Our goal is a maximum atomic spin moment of 0.476 μB for Ti3WO8 (C222), within 0.010 μB, and the setting we can change is the biaxial strain in the (010) plane. We find it by running PW91 calculations in SIESTA 5.4.2. The crystal structures used here were relaxed beforehand with a different method, PBEsol. We cannot choose any setting we like here. The only ones we can run are -3, -1.5, 0, +1.5 and +3 %.

The search starts at +1.5 %, where the result is 0.322 μB. The result is lower than we want, but one run cannot tell us the direction to take. We therefore make a second run at 0 %, which gives 0.391 μB. If we draw a straight line through the last two results, it meets the target at roughly -1.8 %. We take the closest available setting, -1.5 %, and get 0.475 μB. That result lies within the tolerance, and we can stop here. The search took three runs.

For reference, here are all the runs from this example, listed in the order they were made.

| strain (%) | max. spin moment of an atom (μB) |
|---|---|
| 1.5 | 0.322 |
| 0 | 0.391 |
| -1.5 | 0.475 |